This section searches 13 crystals that contain magnesium for an elastic constant C33 of 63 GPa within 9 GPa. Each candidate is calculated in turn with PBEsol in the unnamed code.

The following table shows the formation energy of each candidate, taken from earlier calculations.

| candidate | structure | formation energy (eV/atom) |
|---|---|---|
| MgZn2Hg2Te5 | I-4m2 | -0.3646 |
| NaMg2AlTe4 | I-42m | -0.7116 |
| LiMgAs | P4/nmm | -0.6773 |
| MgCdPb2P4 | I-4 | 0.0175 |
| MgZnCd2S4 | P3m1 | -0.8639 |
| Mg3Zn2O5 | R-3m | -2.2064 |
| MgZn4O5 | R3m | -1.6964 |
| Mg3ZnAg2 | P6_3/mmc | 0.0543 |
| Mg4Si3SnN8 | P3m1 | -0.7745 |
| MgCdGeSnO6 | R3 | -1.7922 |
| MgNiO3 | R-3 | -1.5656 |
| MgZn2O3 | P6_3mc | -1.8653 |
| La6MgAl | P4/mmm | -0.1096 |

Earlier results establish a rule that holds for crystals that contain magnesium: as the formation energy rises, the elastic constant C33 mostly falls. This rule steers the search.

We calculate MgZnCd2S4 first and obtain 107 GPa.

This is too high, so we turn to a crystal with a higher formation energy: LiMgAs, with -0.6773 eV/atom, which gives 100 GPa.

Since the result is too high, the next candidate has a higher formation energy. We choose MgZn2Hg2Te5 (-0.3646 eV/atom) and obtain 58 GPa.

This crystal meets the target of 63 GPa, and the search stops.